### Finding the biaxial strain in the (001) plane at which TiTaMo4 (P2/m) reaches a target strain normal to the plane

The strain normal to the plane of TiTaMo4 (P2/m) depends on the biaxial strain in the (001) plane. Using PBE in VASP, we search for the setting that brings it to 1.648 %, within 0.200 %. Calculations can be carried out only at the following settings: -1.5, -0.75, +0.75 and +1.5 %.

The first run, at +0.75 %, gives -0.742 %. The value obtained so far is too low. Since a crystal that is stretched in a plane usually gets thinner across it, the next run uses -1.5 %, which gives 1.660 %. The result falls within the tolerance, and the search stops after two runs.